# Pressure required for a target band gap in SiGeO4 (Fmmm)

The task is to find the pressure at which the band gap of SiGeO4 (Fmmm) reaches 4.079 eV, within 0.030 eV. This is determined by calculations with PBE in CP2K. All calculations used geometries relaxed beforehand with r2SCAN. Only the settings 0, 4, 8, 12 and 16 GPa can be run.

The first run, at 12 GPa, gives 4.742 eV. The value lies above the target. To fix the direction, a further run at 16 GPa is made. It gives 4.748 eV. Reversing the direction, a run at 8 GPa gives 4.613 eV. The change was in the right direction but too small. A run further on, at 4 GPa, yields 4.392 eV. A straight line through the last two points meets the target at about -1.7 GPa, so the next run is at 0 GPa, the nearest available setting. It gives 4.089 eV. The result is within the tolerance, so no further runs are needed. Total: five runs.

The runs described above are listed below in the order in which they were performed.

| pressure (GPa) | band gap (eV) |
|---|---|
| 12 | 4.742 |
| 16 | 4.748 |
| 8 | 4.613 |
| 4 | 4.392 |
| 0 | 4.089 |